Finding the strain along [001] under uniaxial stress at which TiNbSi4 (Amm2) has the density we want

Here is the question. At which strain along [001] under uniaxial stress does the density of TiNbSi4 (Amm2) reach 5.00 g/cm³, within 0.01 g/cm³? We answer it with PBEsol calculations in VASP 6.6.1. There are runs at -3, -1.5, 0, +1.5 and +3 %. Those are the only settings we can use.

The first run is at 0 %. It gives 4.91 g/cm³. Right now we are too low. From physics, stretching a crystal usually lowers its density. So the next run should use -1.5 %. That run gives 4.96 g/cm³.

From a straight line through the last two runs, the target sits at roughly -2.7 %. Running at -3 %, the closest option, gives 5.00 g/cm³. That result falls inside the tolerance. The search ends here, with three runs in total.